Searching crystals that contain tantalum for a given formation energy

Here's a search through 14 crystals that contain tantalum for a formation energy of -0.605 eV/atom (tolerance 0.040 eV/atom). Each formation energy is a PBE calculation in VASP 6.6.1, done one candidate at a time. For each candidate, the mean nearest-neighbour distance is already available from earlier calculations:

| candidate | mean nearest-neighbour distance (Å) |
|---|---|
| Ta2SiPb (Pmn2_1) | 2.5799 |
| Ta4Nb2N3 (C2/m) | 2.1582 |
| TaNbAsP (Pmm2) | 2.5625 |
| HfTaFe4 (P6_3mc) | 2.5578 |
| Ta3AsP2 (Imm2) | 2.5420 |
| TaRu3 (R-3m) | 2.6985 |
| ScTaGePb3 (C2) | 2.9337 |
| Ta5MoC6 (Cmmm) | 2.2139 |
| TaNb4N5 (R-3m) | 2.2012 |
| Ta2Nb2AsP3 (Pm) | 2.5480 |
| TaNb2P2C (Cm) | 2.3524 |
| Ta2FeRu (P4/mmm) | 2.6848 |
| Ta2NbC3 (Pmc2_1) | 2.1602 |
| Ta3NbC4 (C2/m) | 2.2348 |

Earlier results for crystals that contain tantalum show that a larger mean nearest-neighbour distance mostly goes with a higher formation energy, so that's a useful guide for picking the next candidate. Ta2SiPb comes first, at 0.379 eV/atom. That's too high, so next is a crystal with a smaller mean nearest-neighbour distance: Ta4Nb2N3, at 2.1582 Å. It gives -0.936 eV/atom. From the last two results, a linear estimate gives a mean nearest-neighbour distance of about 2.2643 Å. Of the remaining crystals, Ta3NbC4 is nearest with 2.2348 Å. Its result is -0.641 eV/atom. It's within the tolerance, so this is the one. Total: three runs.